# Candidates among crystals of three elements for a required minimum direct gap

To find which of 10 crystals of three elements has a minimum direct gap of 0.69 eV within 0.08 eV, calculations with LDA in FLEUR were carried out candidate by candidate. The crystal structures had previously been relaxed with r2SCAN+D3(BJ). The mean atomic mass of each candidate is already known and is listed below.

```
candidate,structure,mean atomic mass (u)
In2SeS,R3m,85
Ga8Se5S3,P3m1,66
Al2SeS,R3m,41
HgPbS2,R3m,118
ZrSn2S6,C2/m,58
GaInSe2,R3m,86
HfTiS4,P-3m1,59
MoSeS,R3m,69
Bi2Te2Se,R-3m,150
ScHO2,P6_3/mmc,19
```

For crystals of three elements, earlier results indicate that the minimum direct gap is mostly smaller where the mean atomic mass is higher. This was taken into account when the candidates were chosen.

1. First, ScHO2 was calculated, yielding a minimum direct gap of 4.01 eV.
2. A crystal with a higher mean atomic mass was needed after this high value, and Bi2Te2Se, at 150 u, was calculated, giving 0.18 eV.
3. The two most recent results, joined by a straight line, point to a mean atomic mass of roughly 133 u. HgPbS2, with 118 u, is the nearest remaining candidate, and its calculation gave 0.96 eV.

The search was concluded without a match. On the basis of the results obtained and the rule by which the search was guided, the sought crystal would be expected to have a mean atomic mass between 118 u and 150 u, but none of the remaining untried candidates falls in that range. The closest value found was that of HgPbS2, at 0.96 eV.